# Locating the biaxial strain in the (10-10) plane at which MnTe (wurtzite) reaches a target volume per atom

This section determines the biaxial strain in the (10-10) plane that gives MnTe (wurtzite) a volume per atom of 30.859 Å³, within 0.050 Å³, from PBEsol calculations in VASP. The available settings are limited to -2, -1, 0, +1 and +2 %.

A first run at 0 % gives a value of 30.618 Å³.

The current value is too low. Since stretching a crystal usually gives it more volume, the next run uses +2 % and gives 31.099 Å³.

A linear estimate from the last two runs places the target near +1.0 %. We run the closest available setting, +1 %, and obtain 30.856 Å³.

This value is within the tolerance, which ends the search.